# Finding a target minimum direct gap among crystals of four elements

Which of 11 crystals of four elements has a minimum direct gap of 0.59 eV, within 0.10 eV? The minimum direct gap is calculated for one candidate at a time with HSE06 in the unnamed plane-wave code. The crystal structures had been relaxed beforehand with PBEsol.

The table below lists the mean atomic mass already known for each candidate.

| candidate | mean atomic mass (u) |
|---|---|
| NaLaZr2O6 (P4/mmm) | 44 |
| Ba8P4H2O (I4/mmm) | 83 |
| YSc2In2N5 (R-3m) | 48 |
| Ba2ZrPbO6 (P4/mmm) | 67 |
| Al2Ga3InSb6 (P31m) | 92 |
| SrTiAl2O6 (I-42m) | 29 |
| KLiTa2O6 (R3) | 50 |
| Ba2ScTaO6 (P4/mmm) | 60 |
| LaScIn2O6 (R32) | 51 |
| KCuH2O2 (C2) | 23 |
| MgZn4Cd3O8 (Cm) | 47 |

Trend from earlier results, limited to crystals of four elements: higher mean atomic mass, mostly smaller minimum direct gap. Candidates are picked accordingly.

Run 1 is Ba2ScTaO6. Its minimum direct gap is 2.62 eV. Since the value is above the target, a candidate with a higher mean atomic mass follows: Al2Ga3InSb6, at 92 u. Result: 0.65 eV. It matches the target of 0.59 eV. Search complete after two runs.